The task: among 12 films that contain tellurium, find one whose electron affinity is 3.90 eV, within 0.03 eV. We run PBEsol in VASP for one crystal at a time. Here is the band gap of each candidate, as found in earlier calculations.

| candidate | crystal structure | film | band gap (eV) |
|---|---|---|---|
| Zr3Sn3Te2S10(110) | – | 8 Å, Te at the surface | 0.296 |
| Cd5TeSe2S2(100) | Imm2 | 8.6 Å | 1.498 |
| Sc2GeTe3Se(100) | Imm2 | 8.6 Å | 0.376 |
| ZnTe(10-10) | P6_3mc | 8.7 Å | 0.509 |
| Cd2Hg3Te4Se(100) | Imm2 | 9.1 Å | 0.858 |
| ZrInAgTe3(010) | P2_1/m | 8.2 Å | 0.684 |
| Ge2Sb2Te5(110) | P-1 | 10.1 Å | 0.242 |
| CdPb3Te4(100) | C2/m | 14.6 Å | 0.803 |
| ZnHgTeSe(11-20) | R3m | 6.5 Å | 0.987 |
| Bi2Sb2Te3Se3(010) | C2/m | 8.4 Å | 0.644 |
| NaInTeSe(100) | C2/m | 4.0 Å | 2.119 |
| NbBiTe4(100) | Pmn2_1 | 5.7 Å | 0.372 |

Earlier results give us a rule of thumb for films that contain tellurium. When the band gap is larger, the electron affinity is mostly smaller. This guides which candidate we try.

1. First candidate: CdPb3Te4(100). Its electron affinity is 3.38 eV.
2. We are below the target. So we look for a smaller band gap. Ge2Sb2Te5(110), at 0.242 eV, gives 4.45 eV.
3. Using a straight line through the last two results, we aim for a band gap near 0.530 eV. The best match left is ZnTe(10-10), at 0.509 eV. It gives 3.88 eV.

So the search ends here, after three runs. This is the crystal we wanted.